Which of the crystals of space group P-6m2 has the wanted elastic constant C11

We have 12 crystals of space group P-6m2 and want one whose elastic constant C11 is 235.09 GPa, plus or minus 20.00 GPa. One candidate at a time, we calculate it with PET-OMat-S in UPET 0.3.1.

So before starting, here is the formation energy of each candidate, as found in earlier calculations.

| candidate | formation energy (eV/atom) |
|---|---|
| Co3Cu5Ru2 | 0.10 |
| FeNiTeSe | −0.07 |
| TiNb2CN2 | −0.96 |
| Zr5C2N3 | −0.92 |
| MgTiIn2N4 | −0.43 |
| AlCd3 | 0.07 |
| K6AsP | −0.28 |
| TiW2CN2 | −0.81 |
| InTlCo2Cu2 | 0.34 |
| ScAl3C3 | 0.20 |
| ZrCo6Si2Ge4 | −0.43 |
| TiNb3N4 | −1.25 |

The choice is guided by earlier results for crystals of space group P-6m2, in which a higher formation energy mostly came with a lower elastic constant C11. First we calculate K6AsP. The result is 21.16 GPa. Since that's too low, we look for a lower formation energy. For TiW2CN2 the formation energy is −0.81 eV/atom, and the result is 652.90 GPa. Too high. We go to a higher formation energy and take MgTiIn2N4, whose formation energy is −0.43 eV/atom. That gives 219.14 GPa. This result falls within the tolerance, which makes this crystal the one being looked for.